Calculations with r2SCAN in GPAW were used to find the biaxial strain in the (001) plane at which Y2TeO2 (I4/mmm) has a density of 5.78 g/cm³, within 0.01 g/cm³. No setting other than -1, 0, +1 and +2 % is accessible to the calculations.

The first run, at 0 %, gave 5.86 g/cm³. So far the result is too high. It is known that stretching a crystal usually lowers its density. The search therefore moves to +2 %. There the value is 5.70 g/cm³. A linear estimate from the last two runs places the target near +1.0 %. We used the nearest available setting, +1 %, and obtained 5.78 g/cm³. This meets the tolerance. In total, the search required three runs.